Finding the biaxial strain in the (001) plane at which C (diamond) reaches a wanted density

Here I determine the biaxial strain in the (001) plane at which C (diamond) reaches a density of 3.495 g/cm³, within 0.009 g/cm³, by calculation with GFN1-xTB in tblite. For the calculations, I am limited to -1.6, -0.8, 0, +0.8 and +1.6 %.

Starting at -1.6 %, I get 3.671 g/cm³. The result is too high. I know that stretching a crystal usually lowers its density, so the next setting is -0.8 %. It gives 3.627 g/cm³.

The straight line through the last two runs crosses the target at about +1.60 %. I therefore calculate at +1.6 %, the nearest setting, which yields 3.498 g/cm³. I am now within the tolerance of the target and stop after three runs.